Selecting by shear modulus from a set of crystals of three elements

Among 11 crystals of three elements, one with a shear modulus of 32.85 GPa, within 3.00 GPa, is to be found. Candidates are calculated one by one with MACE-MPA-0 in MACE. For each candidate, the mean nearest-neighbour distance is available from earlier calculations, as listed here.

| candidate | mean nearest-neighbour distance (Å) |
|---|---|
| Ta4CN3 (P-3m1) | 2.19 |
| Fe9CoPd2 (P4/mmm) | 2.52 |
| HfCoO3 (R3c) | 2.06 |
| La2AsO2 (I4/mmm) | 2.56 |
| Mn2AlSb (P2_1) | 2.54 |
| HfNb3N4 (P-6m2) | 2.23 |
| GaRh5P (P4/mmm) | 2.48 |
| LiYCu4 (F-43m) | 2.67 |
| NbCr3N4 (P4/mmm) | 2.04 |
| Mg2Zn5O7 (R3m) | 2.00 |
| InCuAg2 (P3m1) | 2.78 |

Since earlier results for crystals of three elements show the shear modulus mostly falling as the mean nearest-neighbour distance rises, we choose candidates with this in mind. Starting with NbCr3N4, we find a shear modulus of 53.48 GPa. This is too high, so we turn to a crystal with a larger mean nearest-neighbour distance: Ta4CN3, with 2.19 Å. It gives 99.27 GPa. Contrary to the rule of thumb, Ta4CN3 takes us further from the target. Other factors besides the mean nearest-neighbour distance must play a role, and we carry on. We are above the target, so we move to La2AsO2, with a larger mean nearest-neighbour distance of 2.56 Å. Its result is 36.32 GPa. Since the value is too high, we look for a larger mean nearest-neighbour distance. LiYCu4, at 2.67 Å, gives 30.93 GPa. We have found the crystal we were looking for, which ends the search.